### Finding the pressure at which PbTe (rock salt) reached a chosen band gap

Our goal was a band gap of 0.41 eV, within 0.03 eV, for PbTe (rock salt). The question was which pressure gave this, and we found out by calculation with PBEsol in the unnamed plane-wave code. We could only run calculations at -2, -1, 0, 0.3, 0.7, 1.5, 3, 5, 7.5 and 10 GPa, so we limited the search to these settings.

Our first run was at 0 GPa. It gave 0.65 eV. The result was too high. With only one point we could not know which way to go, so a second run at 0.7 GPa followed. It gave 0.62 eV.

From the last two points, a straight line gave about 5.60 GPa for the target. The nearest available setting was 5 GPa. It gave 0.43 eV. Since this was close enough to the target of 0.41 eV, no further runs were needed.